Calculations with PBEsol in VASP were used to find the strain along [100] under uniaxial stress at which Ti3TaSi4 (Pmmm) attains a transverse strain of -1.05 %, within 0.10 %. The settings available for the runs are limited to -3, -1.5, +1.5 and +3 %.

A first run was made at -3 % and gave 1.02 %. Because a crystal that is stretched in one direction usually shrinks across it, a value that is too high indicates on which side the next setting should lie. Accordingly, +1.5 % was tried, with a result of -0.51 %.

A linear estimate from the last two runs places the target near +3.1 %. The run was made at +3 %, the closest setting available, and gave -1.04 %. The value agrees with the target of -1.05 % within the tolerance, and the search was therefore stopped after three runs.